Which biaxial strain in the (0001) plane gives BP (wurtzite) a density of 2.89 g/cm³, within 0.01 g/cm³? Runs with PBEsol in GPAW 26.7.0 settle it. The search is limited to -1, 0, +1 and +2 %, as runs at other settings are not possible.

First run: 0 %, result 3.00 g/cm³. The current value is too high. It is known that stretching a crystal usually lowers its density. This points to +1 %, and the run there gives 2.94 g/cm³. A linear estimate from the last two runs puts the target near +1.8 %. The closest setting, +2 %, gives 2.89 g/cm³. Close enough to the target. Search finished after three runs.